Our aim is a volume per atom of 11.23 Å³ for Mg2Zn5O7 (R3m), within 0.05 Å³, by choosing the pressure. We find the right setting through PBEsol calculations done with Quantum ESPRESSO 7.5. The settings open to us are limited to 0, 4, 8, 12 and 16 GPa, so only these can be considered.

We start with 0 GPa and obtain 11.82 Å³. We know that pressure lowers the volume per atom. With the current value too high, this points to 8 GPa as the next setting, and the run there gives 11.22 Å³. This meets the target: at 8 GPa the value is 11.22 Å³, against the target of 11.23 Å³. The search took two runs. By interpolation between the runs, the exact value 11.23 Å³ corresponds to about 7.87 GPa.